The aim is to find the biaxial strain in the (0001) plane at which CrMo7N8 (P3m1) has a density of 8.6 g/cm³, to within 0.1 g/cm³. Runs are made with PBEsol in Quantum ESPRESSO. Only the following settings can be run: 0, +1.2, +2.4 and +3.6 %.

We start at 0 % and obtain 9.0 g/cm³. So far the result is too high. From physics we know that stretching a crystal usually lowers its density. Following that, the next run is at +2.4 %, which gives 8.8 g/cm³. The value came closer but is still short of the target, so we continue to +3.6 % and get 8.6 g/cm³. Since this lies within the tolerance, the setting is accepted and the search ends.

The table below lists all runs described above, in the order in which they were made.

```
strain (%)  density (g/cm³)
0                       9.0
2.4                     8.8
3.6                     8.6
```